Which biaxial strain in the (11-20) plane gives AlGaO3 (R3c) a mean nearest-neighbour distance of 1.886 Å? A result within 0.001 Å counts as a hit. Runs are made with PBE+D3 in SIESTA. The runs are limited to -2, -1, 0, +1 and +2 %.

At 0 %, the first run gives 1.896 Å. The last result was too high. The next step follows from the fact that stretching a crystal usually moves its atoms apart. We therefore try -1 %. The run gives 1.886 Å. The value lies within the tolerance. We stop after two runs.